**Search for a target density of states near the Fermi level among crystals that contain yttrium**

This search aims to identify, among 8 crystals that contain yttrium, one whose density of states near the Fermi level equals 0.57 states/eV per atom within 0.04 states/eV per atom. The density of states near the Fermi level of each candidate is computed individually with LDA in VASP. Prior to these calculations, the structures had been relaxed with PBE. For all candidates, the mean atomic mass is available beforehand, as listed below.

| candidate | structure | mean atomic mass (u) |
|---|---|---|
| Y3Ti3Al2C2 | P4mm | 48.8 |
| YScPb | I4/mmm | 113.7 |
| YO | rock salt | 52.5 |
| Y4MgScOs2 | R-3m | 100.7 |
| Y4MgScFe2 | R-3m | 67.1 |
| YNb | Cm | 90.9 |
| LaYNi2O6 | P4/mmm | 44.1 |
| Y4MgScIr2 | R-3m | 101.2 |

Among crystals that contain yttrium, earlier results indicate that a higher mean atomic mass mostly goes with a higher density of states near the Fermi level. The search uses this as a guide.

Beginning with LaYNi2O6, the calculation yields a density of states near the Fermi level of 0.28 states/eV per atom. To bring the result up, a candidate with a higher mean atomic mass is needed. The next calculation is for Y4MgScFe2, with a mean atomic mass of 67.1 u, and gives 1.61 states/eV per atom. A straight line through the last two results puts the target at a mean atomic mass of about 49.1 u. Of the remaining candidates, Y3Ti3Al2C2 comes closest (48.8 u), and it gives 0.71 states/eV per atom. The search is concluded without a match. On the basis of the results so far and the rule guiding the search, the desired crystal should have a mean atomic mass between 44.1 u and 48.8 u, yet none of the untried candidates falls within that interval. The closest result was that of Y3Ti3Al2C2, at 0.71 states/eV per atom.